Finding the biaxial strain in the (001) plane that gives Si3SnO8 (P2/m) a chosen effective electron mass

Calculations with PBE in SIESTA are used to find the biaxial strain in the (001) plane at which the effective electron mass of Si3SnO8 (P2/m) comes to 0.399 mₑ, within 0.004 mₑ. Before these calculations, the structures were relaxed with PBEsol. Only the settings -1.6, -0.8, 0, +0.8 and +1.6 % are available for runs.

The result of the first run, at 0 %, is 0.441 mₑ.

This lies above the target. To see which way the value moves, a second run is made at +0.8 %, which gives 0.420 mₑ.

Following a straight line through the last two runs, the target lies near +1.60 %. The next run uses +1.6 %, the nearest setting, and gives 0.398 mₑ.

Since this falls within the tolerance, the search is complete after three runs.